We look for the pressure at which InTe (rock salt) has a volume per atom of 29.49 Å³. A deviation of up to 0.10 Å³ is accepted. Each run is a PET-OMat-S calculation with UPET. Only the settings 0, 1, 2, 3 and 4 GPa are available for runs.

The first run, at 0 GPa, gives 31.15 Å³. So far the result is too high. From physics, pressure lowers the volume per atom. The next setting is chosen on the side this points to. 1 GPa gives 30.52 Å³. A straight line through the last two points hits the target near 2.6 GPa. Running at 3 GPa, the closest setting, gives 29.15 Å³. The runs at 1 GPa and 3 GPa lie on either side of the target. A run at 2 GPa, between them, gives 29.76 Å³. 2 GPa and 3 GPa are neighbours among the available settings. Their results bracket the target of 29.49 Å³. Neither result is close enough. The better of the two is 2 GPa, which gives 29.76 Å³. On a straight line between them, the target would sit at about 2.4 GPa.

This table gathers all runs described so far. Each row is one run, in order.

<table>
<tr><th>pressure (GPa)</th><th>volume per atom (Å³)</th></tr>
<tr><td>0</td><td>31.15</td></tr>
<tr><td>1</td><td>30.52</td></tr>
<tr><td>3</td><td>29.15</td></tr>
<tr><td>2</td><td>29.76</td></tr>
</table>